Finding the biaxial strain in the (100) plane at which MgZnO2 (I-42d) reaches a chosen in-plane stress

Calculations with MACE-MPA-0 in MACE are used to find out which biaxial strain in the (100) plane brings the in-plane stress of MgZnO2 (I-42d) to 0.5 GPa, to within 0.1 GPa. Only a fixed set of settings is available for the runs, namely -1, -0.5, +0.5 and +1 %.

The value at −1 %, the first setting tried, is −1.1 GPa.

At this stage the value is too low. Since more stretching needs more tensile stress, the search moved to +0.5 %, and the calculation there gave 0.5 GPa.

This is within the tolerance of the target, so the search ends here.